Which of the crystals of two elements has the wanted minimum direct gap

The aim is to find, among 12 crystals of two elements, one with a minimum direct gap of 1.76 eV, within 0.10 eV. Candidates are calculated one at a time with LDA in Quantum ESPRESSO 7.5. Before these calculations, all structures were relaxed with PBE. Below, the known mean atomic mass is given for each candidate.

```
candidate    structure  mean atomic mass (u)
Ta3N5             Cmcm                    77
SnF2          P4_12_12                    52
GaP        zinc blende                    50
SnC             P6_3mc                    65
Si5Ge             P31m                    36
Hf3N4            I-43d                    84
TiO2            P3_121                    27
Si3N4            Fd-3m                    20
CO2                R32                    15
In3Ru         P4_2/mnm                   111
SnO2            P3_121                    50
InP        zinc blende                    73
```

For crystals of two elements, earlier results indicate that the minimum direct gap is mostly smaller where the mean atomic mass is higher, which informs the choice of candidate.

Starting with TiO2, the minimum direct gap comes out as 3.36 eV. Since the result is too high, SnF2 is chosen for its higher mean atomic mass (52 u). It gives 3.74 eV. SnF2 moved the result away from the target. Mean atomic mass is evidently not the only factor, and the search continues. Hf3N4 follows, as its mean atomic mass of 84 u is higher and the last result was too high. The result is 1.86 eV. The search is complete, since this crystal's result is within the tolerance.